**Finding the share of Co replaced by Ni that gives Nb3Co8 (C2/m) the density of states near the Fermi level I want**

Which share of Co replaced by Ni brings the density of states near the Fermi level of Nb3Co8 (C2/m) to 0.97 states/eV per atom, within 0.04 states/eV per atom, can be answered with LDA calculations in VASP, and that is what was done here. The geometries used here come from an earlier relaxation with PBE. Keep in mind that the available settings are limited to 0, 37.5, 62.5, 87.5 and 100 %.

The first run, at 100 %, gives 0.60 states/eV per atom. The first run used the setting at the very end of the range, and its result was too low, so the search continued with the settings on the only side left, beginning with 87.5 %. It gave 0.68 states/eV per atom.

From a straight line through the last two runs, the target should be met at around 42 %. The closest setting is 37.5 %, and it gives 1.22 states/eV per atom. Following a linear estimate based on the last two runs, the target lies near 61 %. The nearest available choice, 62.5 %, gives 0.97 states/eV per atom. This is close enough to the target of 0.97 states/eV per atom, and the search ends after four runs.

To keep track of everything, I have put all the runs in one table, in the order they were done.

```
share replaced (%),DOS within 0.4 eV of the Fermi level (states/eV per atom)
100,0.60
87.5,0.68
37.5,1.22
62.5,0.97
```